The question is which of 11 crystals that contain bismuth reaches a degree of spin polarisation near the Fermi level of 28.6 %, within 3.0 %. We answer it by calculating one candidate after the other with PBE in Quantum ESPRESSO 7.5. For each candidate, the table lists the mean nearest-neighbour distance from earlier calculations.

```
candidate  structure  mean nearest-neighbour distance (Å)
BaMnBiP       I4/mmm                                2.891
BaCo2Bi2O     P4/mmm                                2.525
Co4GeBi        P-6m2                                2.427
VBiO3           P4mm                                2.028
CsMn2Bi2      I4/mmm                                3.065
NbCu2BiO6        R-3                                1.953
VBiN2F2         Cmmm                                2.000
Sc2MnBiO6         R3                                2.091
CaFeCoBi2      I-4m2                                2.831
TiCuBi      P6_3/mmc                                2.786
Sc2RuBiO6         R3                                2.082
```

A useful guide comes from earlier results for crystals that contain bismuth. Those with a larger mean nearest-neighbour distance mostly have a lower degree of spin polarisation near the Fermi level, so we pick candidates with this in mind. Our first candidate, Sc2MnBiO6, has a degree of spin polarisation near the Fermi level of 100.0 %. Since we are above the target, we choose a crystal with a larger mean nearest-neighbour distance. BaMnBiP, at 2.891 Å, gives 11.0 %. Joining the last two results by a straight line, we expect the target at a mean nearest-neighbour distance near 2.733 Å. The closest remaining candidate is TiCuBi (2.786 Å), which gives 15.8 %. A linear estimate from the last two results points to a mean nearest-neighbour distance of about 2.506 Å. Of those left, BaCo2Bi2O is nearest at 2.525 Å. It gives 29.9 %. This value is within the tolerance, so this crystal is the one we wanted.